# The volume per atom of AlB7N8 (Cm) as a function of pressure

For AlB7N8 (Cm), we need the pressure at which its volume per atom comes to 8.6 Å³ within 0.1 Å³. We find it with r2SCAN+D3(BJ) runs in VASP 6.6.1. Runs can only be done at 0, 1, 2 and 4 GPa.

First, at 0 GPa: 9.6 Å³. It is known that pressure lowers the volume per atom. As the current value is too high, the search moves to 2 GPa and obtains 9.0 Å³. From a straight line through the two latest results, the target should lie near 3.3 GPa. The closest setting, 4 GPa, gives 8.5 Å³. This lies within the tolerance of the target, so the search ends after three runs.